Solving for pressure: the density of GaInP2 (P3m1)

At which pressure does the density of GaInP2 (P3m1) reach 4.656 g/cm³, within 0.004 g/cm³? LDA calculations in CP2K 2026.2 answer this. Runs are possible at 0, 0.5, 1 and 1.5 GPa, and at no other setting.

We begin with 0 GPa. The result is 4.598 g/cm³. The current result is too low. We use the fact that pressure raises the density and choose 0.5 GPa as the next setting. This run gives 4.628 g/cm³. A linear estimate puts the target at about 0.97 GPa. The closest available setting is 1 GPa, which yields 4.656 g/cm³. With this run the target 4.656 g/cm³ is met within the tolerance. The search is complete after three runs.